## Crystals that contain scandium: selection by density

Calculations with PBE+rVV10L in VASP 6.6.1 are made for one candidate after another, to find which of 11 crystals that contain scandium has a density of 4.885 g/cm³ within 0.100 g/cm³. The following table lists the mean atomic mass of each candidate, which is already known.

```
candidate,mean atomic mass (u)
ScHf (Cmmm),112
Sc2In (P6_3/mmc),68
Sc4AlInN6 (Cmmm),34
YScInN3 (P3m1),48
NaSc2AgTe2Se2 (P4/mmm),79
Sc2AlN3 (P-3m1),26
Sc3GaC (Pm-3m),43
Sc2O3 (R-3c),28
ScAlN2 (P3m1),25
Sc3GaSi (Pm-3m),47
Sc2AlN3 (I4/mmm),26
```

The choice is guided by earlier results for crystals that contain scandium: in these, a higher mean atomic mass mostly accompanies a higher density. The first candidate is Sc2AlN3 (I4/mmm), whose density comes out as 4.151 g/cm³. Since the result is too low, Sc4AlInN6 is chosen next for its higher mean atomic mass of 34 u. The result is 4.973 g/cm³. This crystal fulfils the requirement. No further candidates are examined.